On the shear strain between [100] and [001] at which HgPd (P4/mmm) attains a set Fermi velocity

Target: a Fermi velocity of 10.030 ×10⁵ m/s for HgPd (P4/mmm), within 0.006 ×10⁵ m/s, reached by adjusting the shear strain between [100] and [001]. Each run is a PBEsol calculation in CP2K. The available settings are limited to 0, +1.5, +3 and +4.5 %.

The first run is made at 0 %. Result: 10.088 ×10⁵ m/s. An extreme setting was used first and produced a result above the target. Only one side of the range is left to search. +1.5 % gave 10.071 ×10⁵ m/s. A straight line through the last two runs reaches the target at about +5.1 %. The nearest available setting, +4.5 %, gives 9.977 ×10⁵ m/s. A linear estimate from the last two runs puts the target near +2.8 %. The closest setting available is +3 %, which gives 10.029 ×10⁵ m/s. This is close enough to the target. The search was completed in four runs.